Which biaxial strain in the (001) plane brings the maximum zone-centre phonon frequency without LO shift of Al5Sb3As2 (I-4m2) to 349 cm⁻¹? We accept anything within 1 cm⁻¹. To find out, we run PBEsol in VASP 6.6.1. There are runs at 0, +0.5, +1 and +1.5 %. Those are the only settings we can use.

At +1 %, the first run gives 346 cm⁻¹. We are below the target. To learn which way to move, we run at +1.5 %. The result is 344 cm⁻¹. That step went the wrong way. So we go to the other side, to +0.5 %. It gives 349 cm⁻¹. That is close enough to the target. The search took three runs.